**The mean nearest-neighbour distance of GaSb (zinc blende) as a function of biaxial strain in the (110) plane**

This section locates, by PET-MAD-S 1.6 calculations in UPET, the biaxial strain in the (110) plane for which the mean nearest-neighbour distance of GaSb (zinc blende) equals 2.6573 Å within 0.0020 Å. Calculations are available only at -1, 0, +1 and +2 %.

Starting at +2 %, we obtain 2.6720 Å.

The value so far is too high. Since stretching a crystal usually moves its atoms apart, the next run used +1 %, which gave 2.6648 Å.

From the last two runs, a linear estimate puts the target at about 0.0 %. The closest available setting is 0 %, which gives 2.6577 Å.

The search ends at 0 %, where the result, 2.6577 Å, agrees with 2.6573 Å within the tolerance.